Which pressure gives Si3Ge (Pmm2) a change in volume per atom of -3.452 %, within 0.200 %? Each run is a PET-OMAD-S calculation in UPET 0.3.1. Runs are limited to 1, 2, 3 and 4 GPa.

The first run, at 2 GPa, gives -2.286 %. Too high. One run does not show which way to go, so a second run is made at 4 GPa: -4.311 %.

A straight line through the last two runs reaches the target at about 3.2 GPa. Nearest available setting: 3 GPa, giving -3.328 %. That lies close enough to the target of -3.452 %, and the search stops here after three runs.